In this example we search among 11 crystals that contain silver. The goal is a density of 6.10 g/cm³, within 0.10 g/cm³. We run MACE-MPA-0 calculations in MACE, one candidate after another. Here are the candidates with their mean atomic mass. These values are known in advance.

```
candidate  structure  mean atomic mass (u)
Ag3Sb           Pmm2                   111
YAgSi          P-62m                    75
Zn2Ag       P6_3/mmc                    80
LaAgSb2       P4/nmm                   123
Nb2AgRu       P4/mmm                    99
Li2AgSn        F-43m                    60
Ni2Cu3Ag          Pm                    69
AgW2            Fmmm                   159
Ag3PO4         P-43n                    52
NiAgSn        I4/mmm                    95
InAg           P-3m1                   111
```

For crystals that contain silver, a higher mean atomic mass mostly goes with a higher density. Earlier results show this. It helps us pick the next candidate.

1. Our first choice is Ag3Sb. For it we obtain 9.14 g/cm³.
2. The target is lower than this. We move to a crystal with a lower mean atomic mass. That is Zn2Ag, at 80 u. The result is 8.48 g/cm³.
3. This result is too high. So we pick a crystal with a lower mean atomic mass. We choose Ag3PO4, whose mean atomic mass is 52 u. It gives 6.05 g/cm³.

This crystal is the one we wanted. The search ends after three runs.